Goal: find, among 10 crystals of space group I-42m that contain tellurium, one with a density of 4.284 g/cm³ (±0.080 g/cm³). Each candidate is calculated in turn with r2SCAN in the unnamed plane-wave code.

Each candidate's mean atomic mass is known in advance:

```json
[
  {"candidate": "CdCu2SiTe4", "mean atomic mass (u)": 97.2},
  {"candidate": "Ga2TlCuTe4", "mean atomic mass (u)": 114.7},
  {"candidate": "Cu3SbTe4", "mean atomic mass (u)": 102.8},
  {"candidate": "Al4GeSb2Te", "mean atomic mass (u)": 69.0},
  {"candidate": "Ca2AlAgTe4", "mean atomic mass (u)": 90.7},
  {"candidate": "Mg2ZnHgTe4", "mean atomic mass (u)": 103.1},
  {"candidate": "Cu2HgGeTe4", "mean atomic mass (u)": 113.8},
  {"candidate": "CdCu2SnTe4", "mean atomic mass (u)": 108.6},
  {"candidate": "NaMg2AlTe4", "mean atomic mass (u)": 76.1},
  {"candidate": "Ca2GaAgTe4", "mean atomic mass (u)": 96.0}
]
```

Going by past results for crystals of space group I-42m that contain tellurium, those with a higher mean atomic mass mostly show a higher density, and the candidate is chosen accordingly.

Starting with Cu2HgGeTe4: 6.591 g/cm³. Too high. A lower mean atomic mass should help, so NaMg2AlTe4 (76.1 u) comes next and yields 3.717 g/cm³. As the value fell short of the target, Ca2AlAgTe4, whose mean atomic mass is higher at 90.7 u, was calculated next and gave 4.042 g/cm³. By a linear estimate the target needs a mean atomic mass of about 101.6 u. I ran Cu3SbTe4 (102.8 u), the nearest remaining, and got 6.122 g/cm³. A linear estimate from the last two points gives a mean atomic mass of about 92.1 u. Ca2GaAgTe4 (96.0 u) is nearest and gives 4.275 g/cm³. This crystal fits, so the search stops.